The band gap of BaSr2Cl6 (P-6) is to be brought to 6.29 eV (tolerance 0.02 eV) by varying the biaxial strain in the (0001) plane. Each run uses HSE06@PBE in GPAW 26.7.0. Geometries come from an earlier relaxation with r2SCAN. Only the following settings are open for runs: -4.5, -3, -1.5 and 0 %.

Initial setting 0 %. Result: 5.90 eV.

The starting setting was the end of the available range, and its value was too low. The search can move in one direction only. Next: -1.5 %, giving 6.03 eV.

A straight line through the last two runs reaches the target at about -4.5 %. Nearest available setting -4.5 %: 6.28 eV.

The target was 6.29 eV, and this result is within tolerance. Done.